We looked for the share of Ru replaced by Ir that brings the bulk modulus of RuO2 (rutile) to 299.5 GPa (tolerance 0.8 GPa), calculating with PBEsol in the unnamed code. The settings open to us are limited to 0, 25, 50, 75 and 100 %.

At 25 % the result is 289.7 GPa. The value is below the target. With only one point the direction is unclear, so a second run at 50 % was made, giving 293.2 GPa.

The last two points, joined by a straight line, meet the target at about 95 %. We used 100 %, the nearest setting, which gives 299.8 GPa. That meets the tolerance, and the search finishes after three runs.

The table below summarises each run in turn, in the order carried out.

\begin{tabular}{lr}
\hline
share replaced (\%) & bulk modulus (GPa) \\
\hline
25 & 289.7 \\
50 & 293.2 \\
100 & 299.8 \\
\hline
\end{tabular}